## LaYMgO4 (I4mm): finding the pressure that gives a target lattice parameter c

Using LDA in CP2K, we searched for the pressure at which LaYMgO4 (I4mm) has a lattice parameter c of 11.951 Å, within 0.007 Å. Only 0, 2, 4 and 6 GPa are available as settings for the runs.

The first run, at 6 GPa, gives 11.931 Å. The current result is too low. Because pressure usually shortens the lattice parameters, the search moved to 4 GPa, which gave 11.966 Å. No available setting reaches 11.951 Å within the tolerance. The two neighbouring settings 4 GPa and 6 GPa give results on either side of it. Of these, 4 GPa is closer, with 11.966 Å. Linear interpolation places the target at about 4.9 GPa.